Among 12 crystals of space group Amm2 that contain sulfur, a band gap of 2.5 eV, within 0.1 eV, is sought. Each candidate is calculated in turn with r2SCAN in GPAW. Earlier calculations provide the formation energy listed below for each candidate.

| candidate | formation energy (eV/atom) |
|---|---|
| Mg2Cd2TeSeS2 | −1.07 |
| Ta3VS10 | −0.74 |
| GaCuS2 | −0.63 |
| Cs2Y2Hg2SeS5 | −1.53 |
| ZnCd3TeSe2S | −0.67 |
| K5PS4Cl2 | −1.49 |
| MgZn2CdS4 | −1.11 |
| Ga2In6Te7S | −0.39 |
| Zr3HfS8 | −1.60 |
| Li5PS4Cl2 | −1.40 |
| Mg3CdSeS3 | −1.41 |
| Ag5PS4Cl2 | −0.40 |

The choice is guided by earlier results for crystals of space group Amm2 that contain sulfur: a higher formation energy usually comes with a smaller band gap. The first candidate is Ga2In6Te7S, with a band gap of 0.2 eV. The value falls short of the target, so the next candidate has a lower formation energy. Mg3CdSeS3, at −1.41 eV/atom, gives 2.5 eV. This meets the target within the tolerance, so the search ends here with this crystal.